Which of 11 crystals of two elements has an effective hole mass of 1.048 mₑ, within 0.070 mₑ, is settled here by calculating the candidates one after another with r2SCAN in the unnamed code. For each candidate, the band gap is already known from earlier calculations and is given in the following table.

| candidate | structure | band gap (eV) |
|---|---|---|
| CdTe | wurtzite | 1.2 |
| ZrO2 | Pbcn | 4.9 |
| Y2O3 | P-3m1 | 4.7 |
| BaO | rock salt | 2.4 |
| MgO | rock salt | 5.7 |
| TiO2 | I4_1/amd | 2.5 |
| Ge3C5 | P-43m | 1.3 |
| CuCl | zinc blende | 1.0 |
| BaF2 | Pnma | 7.7 |
| CuBr | zinc blende | 0.9 |
| GaN | zinc blende | 2.2 |

Among crystals of two elements, a larger band gap has mostly gone with a larger effective hole mass in earlier results, and the choice of candidates follows this.

1. A first calculation for Ge3C5 yields 0.429 mₑ.
2. Next comes TiO2, chosen for its larger band gap of 2.5 eV because the last result was too low, and it yields 1.462 mₑ.
3. Drawing a straight line through the last two results places the target near a band gap of 2.0 eV. The closest remaining candidate is GaN, with 2.2 eV, which yields 0.380 mₑ.
4. Too low a result points to a larger band gap, and BaO, at 2.4 eV, is calculated next, yielding 1.017 mₑ.

With this result inside the tolerance, the search among crystals ends after four runs.